Question: which of 13 crystals that contain indium reaches a formation energy of -0.18 eV/atom, to within 0.03 eV/atom? Candidates are run one after another with PBE in VASP. The table below lists the mean nearest-neighbour distance of each candidate, as found in earlier calculations.

```
candidate           mean nearest-neighbour distance (Å)
In5Sb2As3 (Cm)                                    2.719
Ga2In3SbAsP3 (Pm)                                 2.535
GaIn2N3 (Cm)                                      2.057
In2B2SbAs2P (Pmm2)                                2.297
InAuSe (P4/mmm)                                   2.799
LuScIn2N4 (Cm)                                    2.307
GaInAs2 (C2)                                      2.539
AlGa3In3P7 (R3m)                                  2.421
AlInB2N4 (Pm)                                     1.623
In2Bi (P6/mmm)                                    3.255
Al3In2B3N8 (Pm)                                   1.707
LiCr2InF8 (I422)                                  2.035
GaIn4Sb5 (Cm)                                     2.803
```

For crystals that contain indium, earlier results point to a rule: a larger mean nearest-neighbour distance usually means a higher formation energy. That guides the choice of candidates.

The first candidate is AlGa3In3P7, with a formation energy of -0.34 eV/atom. Since that is too low, we pick GaInAs2, whose mean nearest-neighbour distance is larger at 2.539 Å. Its result is -0.28 eV/atom. The last two results, joined by a straight line, point to a mean nearest-neighbour distance near 2.736 Å. Of the remaining crystals, In5Sb2As3 fits best (2.719 Å). Its result is -0.18 eV/atom. That fits, so the search stops with this crystal.